For SrSnO3 (Imma), the task is to tune the biaxial strain in the (100) plane until the in-plane stress is 6.65 GPa, within 0.70 GPa. Each setting is calculated with HSE06 in VASP. The calculations can be done at -2, -1, +1 and +2 % and at no other settings.

A first run at -1 % yields -3.55 GPa.
Our current value was too low. Physics helps here: more stretching needs more tensile stress. That fixes the side of the next setting, +1 %, and the run there gave 3.28 GPa.
A straight line through the last two runs reaches the target at about +2.0 %. The nearest setting available is +2 %, and it gives 6.26 GPa.
The value is within the tolerance, and we stopped the search at this point, after three runs in total.

The following table gives every run from this report, listed in the order in which it was done.

| strain (%) | in-plane stress (GPa) |
|---|---|
| -1 | -3.55 |
| 1 | 3.28 |
| 2 | 6.26 |